## Finding the biaxial strain in the (100) plane at which Ba2LaNbO6 (C2/m) reaches a target volume per atom

For Ba2LaNbO6 (C2/m), which biaxial strain in the (100) plane brings the volume per atom to 15.212 Å³? We accept a result within 0.030 Å³. Calculations are done with PET-OMAD-S+D3(BJ), using UPET 0.3.1. Only -3, -2, -1 and 0 % can be used as settings.

The first run is at 0 %. It gives 15.727 Å³. The value so far is too high. Since stretching a crystal usually gives it more volume, the next setting is -2 %. It gives 15.370 Å³. The linear estimate from the last two runs is about -2.9 %. We take -3 %, the closest available setting. The result is 15.209 Å³. The result lies within the tolerance, so the search is over.